For LiZnN (half-Heusler), which pressure brings the mean nearest-neighbour distance to 2.035 Å, within 0.003 Å? We calculate it with PBEsol, using Quantum ESPRESSO 7.5. Only 0, 5, 10 and 15 GPa are possible settings for a run here.

Run one, at 0 GPa: 2.099 Å. So far the result is too high. The physics helps here: pressure usually brings the atoms closer together. Following that, we run 5 GPa and obtain 2.076 Å. Fit a straight line to the last two results and the target lands at roughly 13.9 GPa. At 15 GPa, the nearest setting, we get 2.035 Å. That is within the tolerance, so the search stops here.